This part asks at which share of Mg replaced by Sb the gap between filled and empty levels of Mg2PN3 (Cmc2_1) comes to 3.519 eV, with a tolerance of 0.200 eV. To answer this, calculations were run with vdW-DF2 in VASP. Calculations can only be carried out at the following settings: 0, 6.25, 12.5 and 25 %.

The value at 12.5 %, the first setting tried, is 0.425 eV.
The value is below the target. Since a single run does not show the direction, a second run at 0 % is needed, and it gives 3.658 eV.
This result is close enough to the target of 3.519 eV, and the search stops after two runs.